Calculations with PBE in the unnamed code serve to establish the biaxial strain in the (0001) plane at which NbAlN2 (P-3m1) attains a mean nearest-neighbour distance of 2.085 Å, within 0.003 Å. The available runs are restricted to the settings -2.4, -1.2, 0, +1.2 and +2.4 %.

The initial run is made at 0 % and gives 2.098 Å.

It is known that stretching a crystal usually moves its atoms apart. With the present value too high, the appropriate next setting is -1.2 %, and it gives 2.085 Å. The result agrees with the target of 2.085 Å within the tolerance, so no further run is needed.